This part of the data set records a search for the biaxial strain in the (001) plane that brings the density of states near the Fermi level of OsMo3 (Pm-3n) to 0.96 states/eV per atom, to within 0.01 states/eV per atom, using calculations with PBEsol in the unnamed code. Calculations in this data set can be run only at -2.4, -1.2, 0, +1.2 and +2.4 %, and no intermediate settings are available.

The initial run is made at +2.4 % and gives 1.06 states/eV per atom. The search began at one end of the settings, where the result turned out too high. Only one direction was left open after that, and the following run, at +1.2 %, gave 1.04 states/eV per atom. A straight line through the last two runs reaches the target at about -3.6 %. The nearest available setting is -2.4 %, and the run there gives 0.96 states/eV per atom. With this the search was complete, since the result is within the tolerance.